Selecting crystals that contain arsenic by band gap

Which of 12 crystals that contain arsenic has a band gap of 1.578 eV, within 0.090 eV? Candidates are calculated one after another with GLLB-SC in GPAW. The crystal structures had been relaxed with PBEsol before these calculations.

The table lists the candidates with their known mean atomic masses.

```json
[
  {"candidate": "K3As", "structure": "Fm-3m", "mean atomic mass (u)": 48},
  {"candidate": "Sr4As2O", "structure": "I4/mmm", "mean atomic mass (u)": 74},
  {"candidate": "Ga3AlAs4", "structure": "P-4m2", "mean atomic mass (u)": 67},
  {"candidate": "Al2InAs3", "structure": "P3m1", "mean atomic mass (u)": 66},
  {"candidate": "Ru3OsAs8", "structure": "C2/m", "mean atomic mass (u)": 91},
  {"candidate": "Ga5SbAs4", "structure": "Cm", "mean atomic mass (u)": 77},
  {"candidate": "KAsF6", "structure": "R-3", "mean atomic mass (u)": 29},
  {"candidate": "Al2AsP", "structure": "P-4m2", "mean atomic mass (u)": 40},
  {"candidate": "AlGaIn2As4", "structure": "Cm", "mean atomic mass (u)": 78},
  {"candidate": "Ga2In2As3P", "structure": "Fmm2", "mean atomic mass (u)": 78},
  {"candidate": "AlIn3As2P2", "structure": "Cm", "mean atomic mass (u)": 73},
  {"candidate": "AlGa2As3", "structure": "I-4m2", "mean atomic mass (u)": 65}
]
```

In earlier results for crystals that contain arsenic, crystals whose mean atomic mass is higher mostly had a smaller band gap. The search follows this rule within the family.

The search opens with AlGaIn2As4, whose band gap comes out as 0.713 eV. The value is below the target. A candidate with a lower mean atomic mass, AlIn3As2P2 at 73 u, gives 1.366 eV. With the result too low, Ga3AlAs4 is chosen for its lower mean atomic mass of 67 u. It returns 1.468 eV. A straight line through the last two results puts the target at a mean atomic mass of about 61 u. Of the remaining candidates, AlGa2As3 comes nearest (65 u) and gives 1.612 eV. Here the crystal that was looked for is found, and no further candidates are needed.